At which strain along [010] under uniaxial stress does the density of ZrHf3N4 (C2/m) come to 12.18 g/cm³, within 0.02 g/cm³? I answered this with PET-OMat-S calculations in UPET 0.3.1. Runs can be done at -3, -1.5, 0, +1.5 and +3 % and at no other setting.

I began with a run at 0 % and got 12.03 g/cm³.

The value so far is too low. Since stretching a crystal usually lowers its density, I moved to -1.5 %, which gave 12.11 g/cm³.

Following a straight line through the last two runs leads to about -2.8 %. The nearest available setting, -3 %, gave 12.19 g/cm³.

Since this lies within the tolerance, no further runs were needed. The search took three runs in total.